For AlBN2 (P3m1), the strain along [11-20] under uniaxial stress is to be found at which the minimum direct gap comes to 5.040 eV ± 0.007 eV. Each setting is calculated with RPBE in PySCF 2.15.1. The geometries come from a prior relaxation with PBEsol, a method other than the one used for the properties. Within this protocol, a run can be made at each of -3, -2, -1 and 0 %, and at no setting outside this list.

At −1 %, the starting point, the calculation gives 5.089 eV. A second run at −3 % is needed, as the value is too high and one point alone cannot show which way to go. It yields 4.952 eV.

From the last two results a linear estimate of −1.7 % follows. The nearest available setting to this is −2 %, which gives 5.044 eV. That is within the tolerance, and no further run is needed.